### Finding among crystals that contain gallium a crystal with a target shear modulus

The exercise asked which of 13 crystals that contain gallium had a shear modulus of 75 GPa, within 3 GPa. The shear modulus was calculated with PET-OMAD-S in UPET, one candidate at a time.

Each candidate's mean nearest-neighbour distance had been calculated earlier. The values were as follows.

| candidate | structure | mean nearest-neighbour distance (Å) |
|---|---|---|
| ScAl6GaN8 | P1 | 1.904 |
| AlGaIn6Sb4As4 | Pm | 2.632 |
| BaMgGa3 | I-4m2 | 2.813 |
| AlGa3InN5 | R3m | 1.945 |
| GaInHgTe4 | I-4 | 2.697 |
| Ga4SbN3 | P-43m | 2.102 |
| Ga3In3Sb5As | Cm | 2.631 |
| Sc3GaN4 | Pm-3m | 2.210 |
| Al4GaIn2Sb7 | Imm2 | 2.681 |
| AlGa3Ag4S8 | C2 | 2.334 |
| BaSrAlGa3 | P3m1 | 2.852 |
| AlGa2In2Sb5 | R3m | 2.686 |
| AlGaIn2N4 | Pm | 1.967 |

Earlier data on crystals that contain gallium showed a larger mean nearest-neighbour distance mostly paired with a lower shear modulus. The next candidate was chosen with this in mind.

1. The first candidate was BaSrAlGa3, whose shear modulus came out as 27 GPa.
2. The last value fell short of the target, so AlGa3Ag4S8, with its smaller mean nearest-neighbour distance of 2.334 Å, was calculated next, giving 20 GPa.
3. The calculation for AlGa3Ag4S8 moved the result away from the target. The rule of thumb had not held here, so mean nearest-neighbour distance could not be the whole story, and we went on. Since the value was below the target, the search moved to a smaller mean nearest-neighbour distance with ScAl6GaN8, at 1.904 Å, which gave 96 GPa.
4. From the last two results, a linear estimate gave a mean nearest-neighbour distance of about 2.023 Å. Of those not yet calculated, AlGaIn2N4 was nearest at 1.967 Å. It gave 75 GPa.

With the value inside the tolerance around the target of 75 GPa, this crystal was the answer, found after four runs.